Which strain along [010] under uniaxial stress brings TiMo2 (Fmmm) to the target transverse strain?

We want the strain along [010] under uniaxial stress that brings the transverse strain of TiMo2 (Fmmm) to -0.52 %, allowing 0.05 % either way. Calculations with EAM in LAMMPS settle this. The settings we can compute are limited to -2, -1, +1 and +2 %.

We start at -2 %, which gives 0.57 %. So far the result is too high. We know that a crystal that is stretched in one direction usually shrinks across it, and that points the search toward +1 %. The run with +1 % gave -0.26 %.

A linear estimate based on the last two runs gives about +1.9 %. The closest available choice is +2 %, which yields -0.50 %. That falls within the tolerance, which finishes the search after three runs.